# The biaxial strain in the (0001) plane needed for a target mean nearest-neighbour distance in TaNbN2 (P-6)

We want the biaxial strain in the (0001) plane at which TaNbN2 (P-6) has a mean nearest-neighbour distance of 2.0446 Å, to within 0.0030 Å. To find it we run PET-MAD-S 1.6 in UPET 0.3.1 at several settings. The setup allows runs at -3, -1.5, 0, +1.5 and +3 % and at nothing in between.

The first run, at 0 %, gives 2.0714 Å.

The value so far is too high. Since stretching a crystal usually moves its atoms apart, the next setting to try is -3 %, which gives 2.0386 Å.

The target lies between the results at -3 % and 0 %, so the next run is at -1.5 %, between the two. It gives 2.0543 Å.

Between the neighbouring settings -3 % and -1.5 % the result passes through 2.0446 Å, but neither run lands within the tolerance. The nearest is -3 % with 2.0386 Å. A straight line between the two results puts the crossing at about -2.4 %. No setting is found.